The goal is an effective electron mass of 0.162 mₑ for ZnCd4Se2S3 (Imm2), within 0.006 mₑ. We change the share of Cd replaced by Mg and calculate the effective electron mass with PBEsol, using VASP. Pick the setting from this list: 0, 37.5, 50, 87.5 and 100 %. Other values cannot be run.

We start at 37.5 %. The result is 0.146 mₑ.

The value is too low. We do not yet know the direction. A second run at 50 % gives 0.162 mₑ. This is within the tolerance, so the search ends.